Which biaxial strain in its plane brings the mean nearest-neighbour distance of Sn4Te2SeS5 (single layer) to 2.684 Å, within 0.001 Å? Calculations with MACE-MPA-0, done in MACE 0.3.16, settle this. The available settings are -0.5, 0, +0.5 and +1 %. No other setting can be run.

First run at 0 %. Result: 2.675 Å. The value is too low. We know that stretching a crystal usually moves its atoms apart. So we move to +0.5 %. The result is 2.679 Å. Drawing a straight line through the last two results points to about +1.13 %. The next run is at +1 %, the nearest possible. It gives 2.684 Å. This is close enough. The search stops.